## A crystal with a given maximum zone-centre phonon frequency without LO shift among crystals of space group R-3m

Goal: a maximum zone-centre phonon frequency without LO shift of 139.94 cm⁻¹ ± 20.00 cm⁻¹ among 11 crystals of space group R-3m. Candidates are calculated one by one (PET-OMat-S, UPET 0.3.1).

Mean nearest-neighbour distance for each candidate, from earlier calculations:

| candidate | mean nearest-neighbour distance (Å) |
|---|---|
| NaCrSe2 | 2.68 |
| SrZrBi2 | 3.12 |
| ZnBe6Ni | 2.19 |
| BaSnS2 | 3.06 |
| Na2MgMn3O8 | 1.99 |
| AlInAu2O4 | 2.07 |
| MgPtO2 | 2.19 |
| Fe4Pd3 | 2.56 |
| NaAsSe2 | 2.81 |
| Y4InAgHg2 | 3.18 |
| NiMoGe4 | 2.50 |

Guide: for crystals of space group R-3m, earlier results show a lower maximum zone-centre phonon frequency without LO shift mostly where the mean nearest-neighbour distance is larger.

1. NiMoGe4 comes first and yields 228.55 cm⁻¹.
2. Too high. Next is NaCrSe2, whose mean nearest-neighbour distance is larger (2.68 Å). Result: 255.45 cm⁻¹.
3. NaCrSe2 contradicts the rule of thumb, moving away from the target. The mean nearest-neighbour distance is not all that counts, and the search goes on. To come down, the search turns to a larger mean nearest-neighbour distance: BaSnS2 (mean nearest-neighbour distance 3.06 Å) yields 217.71 cm⁻¹.
4. To come down, the search turns to a larger mean nearest-neighbour distance: Y4InAgHg2 (mean nearest-neighbour distance 3.18 Å) yields 136.69 cm⁻¹.

This matches 139.94 cm⁻¹ within the tolerance, so this crystal is the one looked for.